The question is which of 13 crystals that contain oxygen has an effective hole mass of 2.06 mₑ, within 0.09 mₑ. The effective hole mass is calculated for one candidate at a time with SCAN in VASP. The structures used here come from earlier relaxations with r2SCAN.

For each candidate, the table below lists the band gap from earlier calculations.

```
candidate,structure,band gap (eV)
NaLiTaNbO6,R3,3.7
LuInO3,R-3c,1.9
KBe2BCl2O3,R32,6.3
MgZn4O5,I-4m2,1.5
Sc2Si2O7,C2/m,4.9
Zr2Si2SO7,Cm,3.3
LaZrNO2,I2_12_12_1,2.7
Ca8Bi3AsO2,Amm2,1.2
Mg2ZrHfTi2O10,Cm,3.4
KHf2BiO6,Amm2,3.9
LaHfNO2,I2_12_12_1,2.8
HgGeH2O4,Pmc2_1,0.7
TiSi2O6,C222,4.7
```

Among crystals that contain oxygen, the band gap and the effective hole mass have mostly risen together in earlier results: where the band gap is larger, the effective hole mass is usually larger. The search uses this as a guide.

HgGeH2O4 is calculated first and gives 1.77 mₑ.

The value falls short, so I move to Ca8Bi3AsO2, where the band gap is larger (1.2 eV). It gives 0.23 mₑ.

Ca8Bi3AsO2 does not follow the rule of thumb: its result moved away from the target. So band gap is not the whole story. The search goes on. Since the value is too low, a larger band gap is needed. TiSi2O6 has 4.7 eV and gives 2.10 mₑ.

That matches the target of 2.06 mₑ, and the search stops after three runs.